## The share of Si replaced by C that gives Si (diamond) a chosen maximum zone-centre vibration frequency

We seek the share of Si replaced by C for which the maximum zone-centre vibration frequency of Si (diamond) equals 1210.9 cm⁻¹ within 30.0 cm⁻¹. The calculations are done with PBE using VASP 6.6.1. The set of possible settings was limited to 0, 12.5, 62.5, 87.5 and 100 %.

We begin at 100 %. The result is 1275.5 cm⁻¹.
Since the first setting lies at one end of the range, a result that is too high leaves only one side open. The search moves to 62.5 %. This run gives 882.2 cm⁻¹.
The results at 62.5 % and 100 % bracket the target. So 87.5 %, which lies in between, is tried next. The result is 1211.4 cm⁻¹.
The result is within the tolerance. No further runs are needed.